For Si3Ge3As2P4 (single layer), we searched for the biaxial strain in its plane yielding an electron affinity of 3.78 eV within 0.01 eV, with each run calculated at the PBE level in SIESTA. The crystal structures used in these calculations had previously been relaxed at the PBEsol level. Runs can be carried out only at 0, +1, +2 and +4 %, with no intermediate settings.

At 0 %, the initial run returns 3.71 eV. With the first run placed at one end of the range of settings and its result too low, all remaining candidates lie on a single side. Among them, +1 % comes next, and it gives 3.78 eV. Since this is within the tolerance, the search is complete after two runs.